Which of 16 films that contain aluminium comes to an electron affinity of 3.63 eV, give or take 0.09 eV? To find out, HSE06 calculations in VASP 6.6.1 are run for one candidate at a time. The crystal structures used here had been relaxed beforehand with r2SCAN.

The table below lists the band gap for each candidate, taken from earlier calculations.

\begin{tabular}{lrrr}
\hline
candidate & crystal structure & film & band gap (eV) \\
\hline
ScAl3N4(11-20) & P3m1 & 6.4 Å & 3.67 \\
AlN(110) & zinc blende & 12.4 Å & 3.99 \\
AlSb(110) & zinc blende & 6.5 Å & 0.64 \\
Al5GaN6(10-10) & P31m & 14.1 Å & 4.23 \\
GaAlAs2(11-20) & R3m & 4.0 Å & 2.48 \\
Al2GaInSb4(010) & Cm & 11.0 Å & 1.15 \\
Al4GaSb5(100) & Imm2 & 8.7 Å & 1.36 \\
Al3Sb2As(010) & Imm2 & 19.1 Å & 1.30 \\
AlGa4Sb2As3(11-20) & R3m & 8.3 Å & 1.48 \\
AlIn2SbP2(010) & Imm2 & 6.4 Å & 0.40 \\
Al3Ga2Sb5(100) & Imm2 & 8.7 Å & 1.33 \\
SrAlSnH(11-20) & P3m1 & 4.5 Å & 0.75 \\
ScAl5N6(010) & C2/m & 13.2 Å & 2.05 \\
Al4GaSb2As3(11-20) & R3m & 4.2 Å & 2.38 \\
Al2Ga3Sb5(100) & Imm2 & 4.3 Å & 1.80 \\
Al2In3As3P2(11-20) & R3m & 4.1 Å & 2.53 \\
\hline
\end{tabular}

For films that contain aluminium, earlier calculations indicate that where the band gap is larger, the electron affinity is mostly smaller. This trend steers the search.

1. The first candidate is Al4GaSb2As3(11-20), with a calculated electron affinity of 3.46 eV.
2. Since the result lies below the target, the next candidate should have a smaller band gap. The crystal Al2Ga3Sb5(100), with 1.80 eV, gives 3.60 eV.

The result lies within the allowed deviation from the target, and this crystal ends the search.